### Pressure required for a specified lattice parameter a in Zr4HfO10 (R-3m)

Objective: find the pressure at which the lattice parameter a of Zr4HfO10 (R-3m) reaches 3.5941 Å, within 0.0030 Å. Method: SevenNet-l3i5 calculations in SevenNet 0.13.0. Calculations can be carried out for 0, 4, 8 and 12 GPa only, and at no other setting.

At 0 GPa, the first result is 3.6310 Å.

Status: too high. Because pressure usually shortens the lattice parameters, the search moves to 8 GPa, which yields 3.5922 Å.

This is within tolerance of the target, and the search ends.